### The biaxial strain in the (001) plane at which Ga2O3 (C2/m) reaches a given volume per atom

We seek the biaxial strain in the (001) plane at which Ga2O3 (C2/m) has a volume per atom of 10.790 Å³, to within 0.040 Å³, and determine it with PBE calculations in SIESTA 5.4.2. Calculations are available only at the following settings: -2.4, -1.2, 0, +1.2 and +2.4 %.

We begin at -1.2 % and obtain 10.949 Å³. The value so far is too high. Since stretching a crystal usually gives it more volume, the next setting lies on the side that corrects this, and it is -2.4 %. It gives 10.778 Å³.

With this result inside the tolerance, the search is complete. It took two runs. Exactly 10.790 Å³ would lie, by interpolation between the runs, at about -2.32 %.